Here's the question. At what share of N replaced by C does the mean nearest-neighbour distance of TaNb4N5 (Amm2) reach 2.2292 Å, within 0.0020 Å? We answer it with PBE calculations in SIESTA. We can't pick any setting we like. We can run at 0, 40, 60, 80 and 100 %, and only there.

At 100 %, the result is 2.2726 Å. That's our starting point. Too high at the extreme setting. So we can drop that end and look only the other way. 80 % is next. The result is 2.2567 Å. A linear estimate from the last two runs says about 45 %. Closest available is 40 %. It gives 2.2400 Å. Put a straight line through those two points. The target sits at roughly 14 %. We run 0 %, the nearest setting, and get 2.2296 Å. That is within the tolerance. We stop here.